To identify which of 12 crystals that contain magnesium had a band gap of 0.874 eV within 0.100 eV, the candidates were calculated individually with PBEsol in SIESTA. Earlier calculations had already provided the mean nearest-neighbour distance for each candidate, as shown below.

| candidate | mean nearest-neighbour distance (Å) |
|---|---|
| MgZnCd2O4 (Amm2) | 2.038 |
| MgH2 (Pbcn) | 1.910 |
| Mg3ZnSi2O8 (R-3m) | 1.791 |
| MgWSe4 (P2/c) | 2.468 |
| MgZnCdO3 (Imm2) | 2.023 |
| Mg2CdSe2S (Imm2) | 2.514 |
| MgAgSb (half-Heusler) | 2.825 |
| MgS (zinc blende) | 2.466 |
| Cs2MgZnF6 (Fm-3m) | 2.266 |
| MgRh2O4 (spinel) | 2.031 |
| MgIn2Sn (Cmmm) | 3.200 |
| MgTaO3 (cubic perovskite) | 2.147 |

Earlier results for crystals that contain magnesium showed that those with a larger mean nearest-neighbour distance mostly had a smaller band gap, and this guided the choice of candidates.

The first calculation, for MgTaO3, yielded 0.000 eV. To raise the result, a candidate with a smaller mean nearest-neighbour distance was selected, namely MgH2 (1.910 Å). It gave 3.388 eV. A straight line through the last two results put the target at a mean nearest-neighbour distance of about 2.086 Å. Of the candidates left, MgZnCd2O4 came nearest, at 2.038 Å, and it gave 0.452 eV. A linear estimate based on the last two results gave a mean nearest-neighbour distance of about 2.020 Å. The candidate MgZnCdO3, with 2.023 Å, was closest and resulted in 0.811 eV. The value agreed with the target of 0.874 eV, so this crystal was taken as the one sought.